At what biaxial strain in its plane does the work function of NbSe2 (single layer) come to 5.65 eV, within 0.01 eV? Calculations with PBE in CP2K 2026.2 provide the answer. Only a fixed set of settings could be run, namely -2.4, -1.2, 0, +1.2 and +2.4 %.

I began at 0 %, which gave 5.57 eV. As the result was below the target and its direction of change was not yet known, I tried +2.4 % next and obtained 5.65 eV. Since this value lies within the tolerance, no further runs were needed, and the search took two runs in total.